We look for a basal-plane lattice thermal conductivity at 300 K of 31.8 W/(m K), within 2.0 W/(m K), among 10 crystals of space group I-42m. Each candidate is calculated in turn with PET-OMat-S in UPET 0.3.1. Below, the candidates are listed with their known mean atomic masses.

```
candidate  mean atomic mass (u)
MgAl2Se4                  56.31
MgIn2Se4                  81.40
Cu2ZnSnS4                 54.93
AlGa3P4                   45.01
MgGa2Se4                  68.52
GaAl3As4                  56.29
AlGa2InP4                 50.64
Si7Ge                     33.65
Ga3InP4                   55.99
GaAl3N4                   25.84
```

Among crystals of space group I-42m, a higher mean atomic mass has mostly gone with a lower basal-plane lattice thermal conductivity at 300 K in earlier results. The search uses this to pick candidates. Candidate 1 is AlGa3P4. The calculation gives 46.8 W/(m K). That is above the target, so the next candidate has a higher mean atomic mass: Cu2ZnSnS4, at 54.93 u. It gives 8.8 W/(m K). The linear estimate from the last two results is a mean atomic mass of about 48.93 u. The closest remaining candidate is AlGa2InP4 (50.64 u). It gives 31.2 W/(m K). Since this lies within the tolerance, the search ends with this crystal.